We look for the pressure at which the lattice parameter c of CaSbCN (R3m) reaches 17.47 Å, within 0.01 Å, using PBEsol in VASP 6.6.1. Runs can only be done at 0, 0.5, 1 and 1.5 GPa.

At 0 GPa, the first result is 17.54 Å. Next comes 0.5 GPa, chosen because pressure usually shortens the lattice parameters and the value so far is too high. This run gives 17.52 Å.

A straight line through the last two runs reaches the target at about 1.75 GPa. The nearest available setting is 1.5 GPa, which gives 17.47 Å. The target of 17.47 Å is thus met within the tolerance after three runs.

For reference, all runs appear in the following table in order of execution.

```
pressure (GPa)  c (Å)
0               17.54
0.5             17.52
1.5             17.47
```